To establish the share of Ti replaced by Hf that gives TiO2 (P4_2/mnm) an electronic permittivity of 8.05 (tolerance 0.20), a series of PBEsol calculations was performed with VASP 6.6.1. Runs are available at 0, 25, 50, 75 and 100 % and at no other settings.

The search started at 25 %, where the value obtained was 7.04. With the value too low and only one run available, the direction was uncertain, so a second calculation was carried out at 75 %. It gave 5.43. The last step moved in the wrong direction, so the next calculation was made on the other side, at 0 %. It gave 7.96. With this value inside the tolerance, the search was concluded.